Using r2SCAN in VASP, we look for the share of Cl replaced by Br at which the mean nearest-neighbour distance of CsCdCl3 (cubic perovskite) equals 3.003 Å to within 0.008 Å. Keep in mind that calculations are available only at 0, 33.3, 66.7, 83.3 and 100 %, so the answer has to be one of these settings.

The first run, at 66.7 %, gives 2.928 Å. Since the result lies below the target and a single run shows no trend, we add a run at 83.3 %. It gives 2.952 Å. We moved in the right direction but fell short, so the next run is at 100 %, further on. It gives 3.002 Å. The target is met within the tolerance, and the search is complete.